**Screening films with (11-20) faces for a target surface energy**

Among 12 films with (11-20) faces, one with a surface energy of 2.140 J/m² within 0.070 J/m² is sought. PBEsol calculations in GPAW, one candidate at a time. Known mean nearest-neighbour distances of the candidates, taken from earlier calculations, are listed below.

```
candidate          crystal structure   film  mean nearest-neighbour distance (Å)
Ge2TeSe(11-20)                   R3m  8.2 Å                                2.639
CoPd(11-20)                  WC type  6.6 Å                                2.429
Zn2HgTe2Se(11-20)               P3m1  6.4 Å                                2.547
AlCo(11-20)                     R-3m  9.4 Å                                2.427
Li2AlCuAs2(11-20)                R3m  6.2 Å                                2.447
BiSb(11-20)                      R3m  8.9 Å                                2.978
Al3BiSbAs(11-20)                P3m1  6.4 Å                                2.576
CaCdAsBr(11-20)                P-6m2  7.2 Å                                2.693
AgInTe2(11-20)                   R3m  6.6 Å                                2.768
AlNi(11-20)                     R-3m  6.8 Å                                2.434
ZnSiN2(11-20)                    R3m  6.1 Å                                1.753
SrZrPI(11-20)                    R3m  8.1 Å                                2.711
```

The search is guided by earlier results for films with (11-20) faces: where the mean nearest-neighbour distance is larger, the surface energy is mostly lower.

Starting with BiSb(11-20): surface energy 0.380 J/m². Below the target, so a smaller mean nearest-neighbour distance is tried next. AlCo(11-20), at 2.427 Å, gives 2.103 J/m². Match found after two runs: this crystal meets 2.140 J/m² within tolerance.